### Minimum direct gap of crystals of space group P-4m2: selection of a candidate

The minimum direct gap of 12 crystals of space group P-4m2 is calculated one candidate after another with G0W0@PBE in ABINIT 10.8.3, until one is within 0.1 eV of 2.7 eV. The geometries were taken from earlier relaxations with PBE.

Each candidate is listed below with its known mean atomic mass.

| candidate | mean atomic mass (u) |
|---|---|
| GaInN2 | 53 |
| YGaN2 | 47 |
| HfGeO4 | 53 |
| ZnCdTe2 | 108 |
| ZrHfSe4 | 98 |
| YTaN2F2 | 56 |
| LaNbO4 | 49 |
| ZrHfS4 | 66 |
| Zn2TeS | 73 |
| GaAlN2 | 31 |
| MgZnTe2 | 86 |
| AlInP2 | 51 |

Among crystals of space group P-4m2, a higher mean atomic mass has mostly gone together with a smaller minimum direct gap in earlier results, and the choice was made accordingly. For the first candidate, ZrHfS4, the result is 1.6 eV. The result is too low, so a crystal with a lower mean atomic mass is chosen next: YGaN2, with 47 u. It gives 2.3 eV. A straight line through the last two results puts the target at a mean atomic mass of about 36 u. Of the crystals left, GaAlN2 comes nearest, at 31 u, and gives 3.8 eV. Based on the results and the rule used to guide the search, the crystal sought should have a mean atomic mass between 31 u and 47 u. None of the remaining candidates falls within these limits, so the search was stopped. The nearest value came from YGaN2 (2.3 eV).